Bulk modulus as a selection criterion within crystals that contain aluminium

The aim is to find, among 12 crystals that contain aluminium, a crystal whose bulk modulus is 73 GPa to within 4 GPa. The bulk modulus was computed with vdW-DF-cx in SIESTA 5.4.2, one candidate at a time.

Earlier calculations give the volume per atom of every candidate. These values are collected in the table below.

```
candidate              volume per atom (Å³)
LiTiAlPd (F-43m)                      14.38
LiMgAl (half-Heusler)                 21.58
Al3CuP2Te2 (P-4m2)                    24.18
AlHgSbSe (R3m)                        29.53
CaAl2 (P6/mmm)                        22.19
Sc2AlN3 (I-4m2)                       13.06
Al3SbAs2 (P3m1)                       25.57
AlCo (CsCl type)                      11.48
AlCdSbSe (R3m)                        29.20
Al2PN (R3m)                           15.32
AlS (rock salt)                       17.38
Al2TeS (P4/mmm)                       21.82
```

The choice is guided by earlier results for crystals that contain aluminium: those with a larger volume per atom mostly have a lower bulk modulus.

For the first candidate, AlCdSbSe, the calculation yields a bulk modulus of 51 GPa. The result falls short of the target, which points to a crystal with a smaller volume per atom. For Al3CuP2Te2, with 24.18 Å³, the value is 68 GPa. Fitting a straight line to the last two results gives a volume per atom of about 22.70 Å³ for the target. The next candidate is CaAl2 (22.19 Å³), the nearest one remaining, which gives 50 GPa. The rule of thumb fails for CaAl2, whose result lies further from the target. The volume per atom alone does not determine the outcome, so we proceed with further candidates. Since the result is too low, we moved to a smaller volume per atom and calculated AlS (17.38 Å³), obtaining 72 GPa. This crystal satisfies the target of 73 GPa, which ends the search.